Tuning Ti3Nb2CN4 (R3m) to a target mean nearest-neighbour distance by way of the strain along [0001] under uniaxial stress

This search looks for the strain along [0001] under uniaxial stress that brings the mean nearest-neighbour distance of Ti3Nb2CN4 (R3m) to 2.1418 Å, within 0.0004 Å, using PBEsol in VASP 6.6.1. Runs are possible only at -2, -1, 0, +1 and +2 %.

A first calculation at 0 % yields 2.1363 Å.

Next run: +2 %, chosen because the value is too low and stretching a crystal usually moves its atoms apart. It gives 2.1416 Å. This is within the tolerance, so the search ends.